At what pressure does the mean nearest-neighbour distance of W (bcc) reach 2.7172 Å, within 0.0020 Å? Calculations with PBEsol in VASP answer this. Runs are possible only at 0, 2, 4 and 8 GPa.

At 4 GPa, the result is 2.7216 Å. Current value: too high. Because pressure usually brings the atoms closer together, we move to 8 GPa. Result: 2.7114 Å. Result of the search: no setting fits. 2.7172 Å sits between the values for the neighbours 4 GPa and 8 GPa, and both are too far off. The nearer is 4 GPa, at 2.7216 Å. Joining the two results by a straight line gives about 5.7 GPa.